Looking through crystals that contain oxygen for the right electronic permittivity

Among 13 crystals that contain oxygen, we are looking for an electronic permittivity of 3.833, within 0.050, calculating one candidate after another with r2SCAN in the unnamed plane-wave code. For each candidate, the band gap is known from calculations done before. The values are:

```
candidate  structure  band gap (eV)
LaYV2O8          I-4           3.23
AcClO         P4/nmm           4.84
GaI3O9          P6_3           3.96
SiO2          C222_1           6.33
ZrTiO4         I-4m2           2.62
LuY3O6            Cm           4.71
La2C2SO           Cm           2.47
BaO        NiAs type           2.90
MgZrTiO5      Cmc2_1           3.74
Ba2YSbO6       Fm-3m           4.76
HfO2        I4_1/amd           5.03
Ba2TaBiO6        R-3           2.91
ZrO2        fluorite           3.89
```

Among crystals that contain oxygen, a larger band gap has mostly gone with a lower electronic permittivity in earlier results, so that is our guide here.

Our first calculation, for ZrTiO4, gives 5.081. Too high. Going to a larger band gap, we tried LuY3O6 (4.71 eV) and got 4.139. From the last two points, a straight line suggests a band gap of about 5.39 eV. We picked HfO2, the closest remaining candidate at 5.03 eV, and got 3.872. This crystal meets the target of 3.833, which completes the search.